Finding a wanted formation energy among crystals of space group C2

The search covers 8 crystals of space group C2 for a formation energy of −1.9839 eV/atom, within 0.0200 eV/atom. Each candidate is run separately with LDA in VASP. Already known for all candidates is the mean atomic mass:

| candidate | mean atomic mass (u) |
|---|---|
| Mg2ZnCd2HgTe6 | 108.8 |
| Al2Cu2Se3S | 56.3 |
| Ba2SrCo3O6 | 52.9 |
| Ta2Nb2Bi3As | 156.2 |
| Ga2Cu2Se3S | 66.9 |
| W2MoSi3Ge3 | 85.1 |
| Tl2Cu2Se3S | 100.6 |
| In2Cu2Se3S | 78.2 |

For crystals of space group C2, earlier results suggest that the formation energy is mostly higher where the mean atomic mass is higher, so the choice follows the mean atomic mass.

1. The first candidate, W2MoSi3Ge3, gives −0.2064 eV/atom.
2. The result is too high. Next comes Ba2SrCo3O6, whose mean atomic mass is lower (52.9 u). It gives −1.9768 eV/atom.

This crystal fits the target, so the search stops here.